Searching crystals of space group C2/m for a target density

The target is a density of 6.71 g/cm³, with a tolerance of 0.30 g/cm³. There are 13 crystals of space group C2/m to choose from. Each density comes from a PBEsol calculation in VASP 6.6.1.

The table below gives the known mean atomic mass of every candidate.

```
candidate   mean atomic mass (u)
Sr2SiCN4                    33.9
ZrSiO4                      30.6
Hf3SiSe8                    99.6
ZrHf2TiO2                   88.0
Pb2OF5                      65.7
HfAg2PbS4                   91.2
Zr2Al2O7                    31.7
FeNiB8                      20.1
Ca2Nb2O7                    34.4
Hf4Ta2NbC7                  89.5
Li4AgF5                     23.1
CoNiO2                      37.4
Na6ZnCd2                    47.6
```

Candidates are chosen with one trend in mind. In earlier results for crystals of space group C2/m, those with a higher mean atomic mass mostly show a higher density. First, Na6ZnCd2 is calculated. It gives 2.81 g/cm³. The last result is too low. A higher mean atomic mass should help, so ZrHf2TiO2 (88.0 u) is calculated. It gives 10.10 g/cm³. A straight line through the last two results puts the target at a mean atomic mass of about 69.2 u. Of the crystals left, Pb2OF5 comes nearest, with 65.7 u. It gives 6.81 g/cm³. The search is complete after three runs. This crystal meets the target.